Adjusting biaxial strain in the (0001) plane to reach a set density in MgCd (P3m1)

The aim was to find the biaxial strain in the (0001) plane at which the density of MgCd (P3m1) reached 5.07 g/cm³, within 0.01 g/cm³. Calculations with CHGNet 0.3.0 in the chgnet package were used to answer this. The workflow allowed runs at 0, +1.5, +3 and +4.5 % and at no other settings.

A first calculation was made at +4.5 %. The result was 4.88 g/cm³. The current value was too low, and stretching a crystal usually lowers its density. Accordingly, +3 % was chosen as the next setting. Its run gave 4.95 g/cm³. The last two runs, joined by a straight line, pointed to about +0.4 %. At 0 %, the closest available setting, the result was 5.08 g/cm³. This value was accepted as within the tolerance, which ended the search.